Tuning the density of Cs2AgAuCl6 (I4/mmm) by share of Cl replaced by Br

Question: at which share of Cl replaced by Br does the density of Cs2AgAuCl6 (I4/mmm) reach 4.65 g/cm³, within 0.03 g/cm³? Calculations with r2SCAN in VASP are used to answer it. Runs are available only at 0, 33.3, 50, 83.3 and 100 %.

First, at 0 %: 4.40 g/cm³. Run one was made at the end of the range and returned too low a value. That leaves settings on one side only. 50 % comes next and gives 4.74 g/cm³. A straight line through the last two runs reaches the target at about 37 %. The nearest available setting is 33.3 %, which gives 4.63 g/cm³. This lies within tolerance of the target of 4.65 g/cm³, and the search ends after three runs.